# Screening crystals with the zinc-blende structure for a given band gap

The task is to find, among 9 crystals with the zinc-blende structure, one whose band gap is 2.34 eV to within 0.08 eV. Each candidate is calculated in turn with B3LYP in PySCF 2.15.1. Before these calculations, the structures had been relaxed with PBE, which is not the method used for the values here. To guide the search we use the mean atomic mass, already known for each candidate and listed below.

```
candidate,mean atomic mass (u)
InN,64.4
ZnSe,72.2
AlN,20.5
GaN,41.9
ZnO,40.7
ZnS,48.7
ZnTe,96.5
BP,20.9
ScN,29.5
```

For crystals with the zinc-blende structure, earlier results give a useful rule: the mean atomic mass and the band gap mostly move in opposite directions, so a higher mean atomic mass points to a smaller band gap. We let this guide the search.

1. For AlN, our first candidate, the calculation gives 5.27 eV.
2. The result is above the target, so the next candidate should have a higher mean atomic mass. We take ZnSe, whose mean atomic mass is 72.2 u, and get 2.39 eV.

That is within the tolerance, so this crystal is the one we wanted.